The aim was a minimum direct gap of 1.324 eV for W2TeSe3 (single layer), within 0.005 eV, by varying the strain along the line at right angles to a shortest lattice vector under uniaxial stress. Calculations used PBEsol in Quantum ESPRESSO 7.5. The structures used here had been relaxed with PBE. Only 0, +0.75, +1.5 and +2.25 % are available as settings for the runs.

We started at +2.25 %. This gives 1.285 eV.
An extreme setting was tried first. It gave a value that was too low, which left settings on one side only. The second run, with +0.75 %, gave 1.359 eV.
From a straight line through the last two results, the target lies at about +1.46 %. At +1.5 %, the closest setting, the value is 1.323 eV.
This lies within the tolerance, which ends the search after three runs.